The target is a band gap of 5.98 eV for Na4SeSO8 (F222), with a tolerance of 0.01 eV. The strain along [100] under uniaxial stress is varied between runs, each calculated with HSE06+D3(BJ) in VASP. Structural relaxation preceded the calculations and was carried out with r2SCAN. At settings other than -3.6, -2.4, -1.2 and 0 %, no runs could be done.

A first run is made at 0 %. It gives 5.92 eV. At the outermost setting the first result falls short of the target. The remaining candidates all lie on one side of it, so -1.2 % follows, with the result 5.95 eV. A straight line fitted through the two latest points meets the target near -2.4 %. The closest setting available, -2.4 %, yields 5.98 eV. With this value the tolerance is met, and the search is complete.

The following table records each run in the sequence in which it was made.

```
strain (%)  band gap (eV)
0                    5.92
-1.2                 5.95
-2.4                 5.98
```